Which crystal, of 11 films that contain tellurium, reaches an electron affinity of 4.354 eV, within 0.030 eV? Candidates are calculated singly with rSCAN in VASP 6.6.1. All geometries come from an earlier relaxation with r2SCAN.

Below is the band gap for each candidate, as found in earlier calculations.

```
candidate         crystal structure    film  band gap (eV)
Pb4Te3S(100)                   C2/m  21.8 Å            1.0
Zn3TeSeS(100)                  Imm2   8.1 Å            2.0
Sc2Ge2Te4Se(010)                 Cm  11.5 Å            1.3
BeCd4Te3Se2(010)                 Cm   8.7 Å            2.0
ZnHg2Te3(010)                  Imm2  13.8 Å            0.9
SnPb4Te5(11-20)                R-3m   9.1 Å            1.0
Sc2GeTe4(100)                 I-4m2   8.7 Å            0.7
SnPb4TeS4(11-20)                R3m   4.2 Å            1.5
HgCdTe2(11-20)                 P3m1  11.5 Å            1.2
Mg5Te3Se2(100)                 C2/m  18.3 Å            1.6
YTeCl(11-20)                 P6_3mc   8.5 Å            2.1
```

The choice is guided by earlier results for films that contain tellurium: where the band gap is larger, the electron affinity is mostly smaller.

First: Sc2Ge2Te4Se(010). Result: 3.842 eV. Below the target. ZnHg2Te3(010) has a smaller band gap, 0.9 eV, and gives 4.334 eV. That matches 4.354 eV within the tolerance. The search stops after two runs.